The problem is to find which of 15 crystals of space group P6_3/mmc has a formation energy of -1.056 eV/atom, within 0.090 eV/atom. The formation energy is calculated with r2SCAN in the unnamed code, for one candidate at a time. The mean nearest-neighbour distance of each candidate is known from earlier calculations and is listed in the following table.

| candidate | mean nearest-neighbour distance (Å) |
|---|---|
| Zr2RuSi | 2.7238 |
| NbCr2 | 2.5568 |
| LaAgO2 | 2.1383 |
| Nb2PbC | 2.4192 |
| Zr2InN | 2.4862 |
| MgS2 | 2.2580 |
| CaLi2 | 3.2768 |
| Zn2AlInO5 | 1.9474 |
| ScGaO3 | 1.9668 |
| Sc2GaC | 2.4741 |
| Ac3Ge | 3.4389 |
| CaPb2 | 3.3142 |
| Sc2In | 2.9867 |
| Ta2Al3Ir | 2.6294 |
| ZrAlNi2 | 2.5053 |

Among crystals of space group P6_3/mmc, a larger mean nearest-neighbour distance has mostly gone together with a higher formation energy in earlier results. We use this tendency to choose among the candidates. The first candidate is Ta2Al3Ir. Its formation energy comes out as -0.652 eV/atom. Too high a value calls for a smaller mean nearest-neighbour distance. The next candidate is Sc2GaC, at 2.4741 Å, and it yields -0.672 eV/atom. Since the value is too high, the next candidate should have a smaller mean nearest-neighbour distance. We choose MgS2 (2.2580 Å), which gives -1.022 eV/atom. This crystal is therefore the one sought, and the search ends here.